### Adjustment of biaxial strain in the (001) plane to reach a set band gap for SiO2 (rutile)

This search determined the biaxial strain in the (001) plane at which the band gap of SiO2 (rutile) equalled 7.017 eV within 0.050 eV, using G0W0@PBE in ABINIT. The geometries used here came from an earlier relaxation with PBE. The runs were restricted to the following settings: -3, -1.5, 0, +1.5 and +3 %.

The run at 0 % came first and gave 7.514 eV. The result was too high, and by itself it could not show the direction to take. A run at -1.5 % followed and gave 7.785 eV. A straight line through the last two runs reached the target at about +2.8 %. The nearest available setting, +3 %, gave 7.043 eV. This lay within the tolerance, and no further settings were tried.

Each of the runs described above appears in the table below, in the order in which it was made.

```
strain (%)  band gap (eV)
0                   7.514
-1.5                7.785
3                   7.043
```